## Matching a set Debye temperature within crystals of space group Imm2

Among 11 crystals of space group Imm2, one with a Debye temperature within 7 K of 220 K is sought. Calculations with LDA in CP2K 2026.2 are run for one candidate at a time. Earlier calculations give the volume per atom for every candidate, as listed here.

```
candidate  volume per atom (Å³)
Al3Sb2P                   25.26
Si2Ge2PbC                 18.90
Si2Ge3Pb                  23.01
ZnCd2S3                   22.33
AlGa4Sb5                  27.91
Si3GeSn2                  23.86
Si3Ge5Sn2                 22.96
ZnCd2Se3                  25.47
GaB2P3                    13.72
ZnCd2Te3                  31.34
In3Sb2P                   30.52
```

Among crystals of space group Imm2, a larger volume per atom has mostly gone with a lower Debye temperature in earlier results, and the search uses this as a guide.

The first candidate is GaB2P3, and its Debye temperature comes out as 746 K.

Since the value is above the target, a candidate with a larger volume per atom is chosen: ZnCd2Te3, at 31.34 Å³. Its result is 185 K.

By a linear estimate from the last two results, the target corresponds to a volume per atom of about 30.24 Å³. Among those left, In3Sb2P is nearest with 30.52 Å³. It gives 227 K.

The search ends here, since this crystal meets the target of 220 K.